### Screening of films that contain bismuth for a chosen band gap

I searched 11 films that contain bismuth for a band gap of 2.0 eV within 0.1 eV. The band gap of each candidate was computed individually with PBEsol in Quantum ESPRESSO. For each candidate, the mean nearest-neighbour distance was already available from earlier calculations. These values are as follows.

| candidate | crystal structure | film | mean nearest-neighbour distance (Å) |
|---|---|---|---|
| Na6BiSb(11-20) | P-6m2 | 10.7 Å | 3.08 |
| Bi2SeO2(101) | I4/mmm | 11.1 Å | 2.36 |
| BiP(11-20) | R3m | 6.1 Å | 2.59 |
| CaBi2(001) | Cmcm | 6.8 Å | 3.24 |
| MnBi(11-20) | NiAs type | 4.2 Å | 2.72 |
| PbBi(001) | rock salt | 12.8 Å | 3.13 |
| Bi2SO2(101) | I4/mmm | 10.9 Å | 2.33 |
| MgTiBi2O6(11-20) | R-3 | 5.6 Å | 1.96 |
| BaBiBrO2(100) | I4mm | 4.1 Å | 2.42 |
| Bi2O3(0001) | R-3c | 6.9 Å | 2.18 |
| RhPbBi(010) | Ima2 | 10.1 Å | 2.75 |

Earlier results for films that contain bismuth show that those with a larger mean nearest-neighbour distance mostly have a smaller band gap, and I used this to guide the choice. I began with RhPbBi(010), which gave 0.0 eV. To bring the value up, I chose MgTiBi2O6(11-20), whose mean nearest-neighbour distance is smaller at 1.96 Å. Its result was 3.1 eV. From the last two results, a linear estimate pointed to a mean nearest-neighbour distance of about 2.24 Å. Among the remaining candidates, Bi2O3(0001) was closest, with 2.18 Å, and its result was 2.1 eV. That places the crystal within the tolerance, and the search among the candidates ended there.